### Screening of crystals that contain manganese for a target density

To identify a crystal with a density of 8.191 g/cm³ (tolerance 0.400 g/cm³) among 12 crystals that contain manganese, AM05 calculations were run in VASP for one candidate at a time.

For all candidates, the mean atomic mass had been determined previously. The values are listed below.

```json
[
  {"candidate": "MnGaRh2 (Heusler)", "mean atomic mass (u)": 83},
  {"candidate": "MnNiPdPt (Pmmm)", "mean atomic mass (u)": 104},
  {"candidate": "MnGaCo2 (Heusler)", "mean atomic mass (u)": 61},
  {"candidate": "MnAu2 (I4/mmm)", "mean atomic mass (u)": 150},
  {"candidate": "Mn2CoRuGe2 (P-6m2)", "mean atomic mass (u)": 69},
  {"candidate": "MnS2 (Pnnm)", "mean atomic mass (u)": 40},
  {"candidate": "MnNi (CsCl type)", "mean atomic mass (u)": 57},
  {"candidate": "MnPt3 (Cu3Au type)", "mean atomic mass (u)": 160},
  {"candidate": "MnFeNi5Pd (P4/mmm)", "mean atomic mass (u)": 64},
  {"candidate": "Mn2ZnNi (P4/mmm)", "mean atomic mass (u)": 58},
  {"candidate": "Sc3Mn3Sn2 (P-6m2)", "mean atomic mass (u)": 67},
  {"candidate": "La2MnCoO6 (R-3)", "mean atomic mass (u)": 49}
]
```

Earlier results for crystals that contain manganese had shown a tendency for those with a higher mean atomic mass to have a higher density as well, and the search made use of this.

For MnPt3, the first crystal calculated, the result was 18.442 g/cm³.

Since the value exceeded the target, the next candidate had a lower mean atomic mass. This was MnGaCo2 (61 u), which gave 9.044 g/cm³.

The straight line through the previous two results reached the target at a mean atomic mass of about 52 u. Among those left, La2MnCoO6 was nearest, at 49 u, and its result was 7.154 g/cm³.

Fitting a straight line to the last two points gave a mean atomic mass of roughly 56 u for the target. The candidate nearest to this, MnNi (57 u), gave 8.007 g/cm³.

This matched the target of 8.191 g/cm³ within the tolerance, so this crystal was the one being looked for.